Question: which of 16 crystals that contain zinc has a formation energy of -2.04 eV/atom, within 0.07 eV/atom? We calculate the formation energy one candidate at a time, using PBEsol+D3(BJ) in SIESTA.

Earlier calculations give the mean nearest-neighbour distance of each candidate. The table below lists them.

| candidate | structure | mean nearest-neighbour distance (Å) |
|---|---|---|
| Zn2Al3InO8 | Cm | 1.91 |
| Zn6P3Br2Cl | P31m | 2.35 |
| ZnSnO3 | R32 | 2.03 |
| CdZnS2 | P-4m2 | 2.37 |
| ZnCd4Se5 | I-4m2 | 2.58 |
| MgZnSe2 | P6_3mc | 2.47 |
| ZnHgS2 | Cm | 2.39 |
| Zn3Cd3Te5S | P3m1 | 2.61 |
| Zn2Cu4GeSnSe8 | C2 | 2.40 |
| Zn5SeS4 | I-4m2 | 2.33 |
| Zn2PBr | P3m1 | 2.35 |
| ZnO | wurtzite | 1.96 |
| Cu2ZnSnSe4 | I-4 | 2.42 |
| BaZnC2O6 | R-3m | 1.54 |
| Mg2ZnCdO4 | P3m1 | 1.99 |
| MgZnIn4S8 | F-43m | 2.46 |

Earlier results for crystals that contain zinc show a trend. Those with a larger mean nearest-neighbour distance mostly have a higher formation energy. We use this to guide the choice.

First up is Zn2Cu4GeSnSe8, with a formation energy of -0.19 eV/atom.

Since the value is too high, we look for a smaller mean nearest-neighbour distance. Zn2Al3InO8 has 1.91 Å. It gives -2.37 eV/atom.

The last two results suggest, by a straight line, a mean nearest-neighbour distance of about 1.98 Å. Among those left, Mg2ZnCdO4 is nearest with 1.99 Å. It yields -2.00 eV/atom.

This is the crystal the search was after. It took three runs to find it.